Which of the 10 crystals of space group Immm has a transverse speed of sound of 2.78 km/s, within 0.08 km/s? To answer this, candidates were calculated one after another with r2SCAN in VASP. Values of volume per atom for each candidate, taken from earlier calculations, are listed below.

| candidate | volume per atom (Å³) |
|---|---|
| Y2AlN3 | 12.73 |
| VNi2 | 11.13 |
| VPd2 | 14.16 |
| Si2GeSnO8 | 9.23 |
| Sr2CuO3 | 14.55 |
| AlIn2N3 | 11.28 |
| Mg5Se4S | 19.81 |
| Y2Se3 | 29.38 |
| Ba5Se4S | 35.95 |
| VPt2 | 14.44 |

Among crystals of space group Immm, earlier results show that a larger volume per atom generally goes with a lower transverse speed of sound. This trend guided the choice of candidates. The initial candidate was VPt2, whose transverse speed of sound came out at 2.68 km/s. The result lies below the target. The next candidate, VPd2, has a smaller volume per atom (14.16 Å³) and gave 2.80 km/s. As the value lies within the tolerance, this is the crystal sought, found after two runs.